The question is which of 8 films with (10-11) faces has an ionisation energy of 7.342 eV, within 0.060 eV. The ionisation energy is calculated with PBE in SIESTA, one candidate at a time. Previous calculations provide the band gap for all candidates, as follows:

\begin{tabular}{lrrr}
\hline
candidate & crystal structure & film & band gap (eV) \\
\hline
BaCd2As2(10-11) & P-3m1 & 3.5 Å & 1.02 \\
Al2O3(10-11) & R-3c & 7.9 Å & 3.64 \\
TiO2(10-11) & P3\_121 & 7.8 Å & 3.34 \\
Na2Nb2SeO5(10-11) & – & 9 Å, Se at the surface & 2.42 \\
Na2Nb2SO5(10-11) & – & 9 Å, S at the surface & 2.74 \\
LiNbO3(10-11) & R-3 & 8.7 Å & 3.58 \\
NaNbO3(10-11) & R-3 & 8.9 Å & 3.73 \\
In2O3(10-11) & R-3c & 4.6 Å & 1.07 \\
\hline
\end{tabular}

Earlier results for films with (10-11) faces show that those with a larger band gap mostly have a higher ionisation energy. I used this to choose the candidates.

The first candidate is Na2Nb2SeO5(10-11), with an ionisation energy of 6.046 eV.

Since the value is too low, the next choice is Al2O3(10-11), whose band gap is larger at 3.64 eV. The result is 7.336 eV.

This is the crystal I was looking for, so the search ends here.